**Adjusting share of Si replaced by Pb to reach a target volume per atom in Si3GeSnC3 (Cm)**

For Si3GeSnC3 (Cm), we look for the share of Si replaced by Pb that gives a volume per atom of 15.91 Å³ within 0.30 Å³. The volume per atom is calculated with PET-OMAD-S, using UPET 0.3.1. For this question, the set of allowed settings is fixed: 0, 33.3, 66.7 and 100 %.

Starting at 0 %, the calculation gives 13.77 Å³. The result of the first run, made at the edge of the range of settings, was below the target. This leaves settings on one side only. Of these, 33.3 % is run next, with the result 15.77 Å³. This is within the tolerance, so the search ends.